Searching over the strain along [010] under uniaxial stress for a chosen mean nearest-neighbour distance of GaIn5Sb6 (Pm)

Using PET-OMAD-S in UPET, I searched for the strain along [010] under uniaxial stress at which GaIn5Sb6 (Pm) has a mean nearest-neighbour distance of 2.7608 Å, within 0.0009 Å. Keep in mind that calculations could only be done for -1.2, 0, +1.2 and +2.4 %.

First try: −1.2 %, which gives 2.7590 Å. The value so far is too low. Since stretching a crystal usually moves its atoms apart, the next setting to try is +1.2 %, which gave 2.7670 Å. The target lies between the results at −1.2 % and +1.2 %, so the next run is at 0 %, in between. It gives 2.7636 Å. No setting hits the target. The target of 2.7608 Å lies between the results for −1.2 % and 0 %, two neighbouring settings, but neither is within tolerance. The closest is −1.2 % at 2.7590 Å, and a straight line between the two results reaches the target at about −0.7 %.